Locating a crystal with a given refractive index among crystals of three elements

A refractive index of 2.07 is wanted, within 0.02. The candidates are 10 crystals of three elements. Each is calculated in turn, with PBEsol in VASP. Earlier work provides minimum direct gap for each candidate, as listed in the following table.

```
candidate          minimum direct gap (eV)
LaLuO3 (P6_3/mmc)                      3.2
Sc2Si2O7 (C2/m)                        4.6
YBiO3 (P-3m1)                          2.3
Mg2ZnO3 (Pmmm)                         2.6
LuH3O3 (P6_3)                          3.8
YGaN2 (I-42d)                          2.5
ZrSiO4 (P4/nbm)                        3.5
CaBrCl (Cmmm)                          4.7
Sr2PBr (R-3m)                          1.5
TaAlO4 (Cmmm)                          1.8
```

Earlier results are available for crystals of three elements. They show that those with a larger minimum direct gap mostly have a lower refractive index, and the candidates are chosen accordingly. The first choice is LuH3O3, with a result of 1.88. The result is too low. A smaller minimum direct gap is therefore sought. LaLuO3 is chosen (3.2 eV), and it gives 2.07. With this crystal, the search is complete after two runs.